Data for crystals of space group P4/mmm: locating a given maximum zone-centre phonon frequency without LO shift

Which of 16 crystals of space group P4/mmm has a maximum zone-centre phonon frequency without LO shift of 257.1 cm⁻¹, within 20.0 cm⁻¹? To answer this, the maximum zone-centre phonon frequency without LO shift is calculated for one candidate at a time with SevenNet-l3i5 in SevenNet.

Earlier calculations provide the mean nearest-neighbour distance of every candidate, as listed in the following table.

```json
[
  {"candidate": "LuYAl2O6", "mean nearest-neighbour distance (Å)": 2.00},
  {"candidate": "Ta2AlRu3", "mean nearest-neighbour distance (Å)": 2.69},
  {"candidate": "Ca2NbBiO6", "mean nearest-neighbour distance (Å)": 2.24},
  {"candidate": "CaHf2SnO6", "mean nearest-neighbour distance (Å)": 2.22},
  {"candidate": "Ba2MnHgO4", "mean nearest-neighbour distance (Å)": 2.28},
  {"candidate": "BaZr2PbO6", "mean nearest-neighbour distance (Å)": 2.29},
  {"candidate": "RbKNb2O6", "mean nearest-neighbour distance (Å)": 2.21},
  {"candidate": "MnCrSe2", "mean nearest-neighbour distance (Å)": 2.67},
  {"candidate": "Lu2MgTiO6", "mean nearest-neighbour distance (Å)": 2.03},
  {"candidate": "LaTaGe2O6", "mean nearest-neighbour distance (Å)": 2.17},
  {"candidate": "La2AlFeO6", "mean nearest-neighbour distance (Å)": 2.07},
  {"candidate": "Sr2TiTaSe6", "mean nearest-neighbour distance (Å)": 2.71},
  {"candidate": "Ce3ZrO8", "mean nearest-neighbour distance (Å)": 2.32},
  {"candidate": "TaInSn2O6", "mean nearest-neighbour distance (Å)": 2.17},
  {"candidate": "BaSrTi2S6", "mean nearest-neighbour distance (Å)": 2.60},
  {"candidate": "AlCo2Mo", "mean nearest-neighbour distance (Å)": 2.53}
]
```

In earlier results for crystals of space group P4/mmm, a lower maximum zone-centre phonon frequency without LO shift was mostly found where the mean nearest-neighbour distance was larger. This relation, limited to crystals of space group P4/mmm, is used to select candidates.

Beginning with BaSrTi2S6, the result is 418.0 cm⁻¹. Too high, so the search moves to a larger mean nearest-neighbour distance. Sr2TiTaSe6, at 2.71 Å, yields 244.5 cm⁻¹. The search therefore ends here, after two runs, with this crystal as the answer.